# KLaTi2O6 (P4/mmm): finding the share of O replaced by N that gives a chosen lattice parameter c

The question is which share of O replaced by N gives KLaTi2O6 (P4/mmm) a lattice parameter c of 7.889 Å, to within 0.003 Å. I answered it with PET-OMat-S calculations in UPET 0.3.1. Runs are only available at 0, 4.17, 8.33 and 16.67 %.

A first run at 4.17 % gives 7.923 Å. That is too high, and one run doesn't tell which way to go, so I tried 8.33 %: 7.924 Å. The step went the wrong way. At 0 %, on the other side, I get 7.889 Å. That is close enough, so the search stops after three runs.

For reference, here are all the runs in the order they were made.

```
share replaced (%)  c (Å)
4.17                7.923
8.33                7.924
0                   7.889
```